Looking through crystals of space group P-62m for the right maximum zone-centre phonon frequency without LO shift

Which of 13 crystals of space group P-62m has a maximum zone-centre phonon frequency without LO shift of 741 cm⁻¹, to within 10 cm⁻¹? We calculate the maximum zone-centre phonon frequency without LO shift for one candidate at a time, using PBEsol in the unnamed plane-wave code. Here is the volume per atom of each candidate, as found in earlier calculations.

```
candidate,volume per atom (Å³)
Zr6ZnSb2,21.3
ZrTiGe,17.6
Zr6GeBi2,22.0
Cu2Si,11.9
Ta2RuN3,10.9
ThRb2F6,17.1
Ti5Nb,16.9
YCdPd,20.9
TiNbSi,15.5
AlFe6Ge2,11.8
K5AgSe3,35.6
Ca3Ag3SbAs2,21.6
ThCs2F6,18.9
```

For crystals of space group P-62m, earlier results suggest that the maximum zone-centre phonon frequency without LO shift is mostly lower where the volume per atom is larger. This is our guide in choosing the next candidate. We start with TiNbSi, whose maximum zone-centre phonon frequency without LO shift comes out as 488 cm⁻¹. The result is below the target, so the next candidate should have a smaller volume per atom. We choose Ta2RuN3, with 10.9 Å³, and get 741 cm⁻¹. That is close enough to the target of 741 cm⁻¹, so the search ends with this crystal.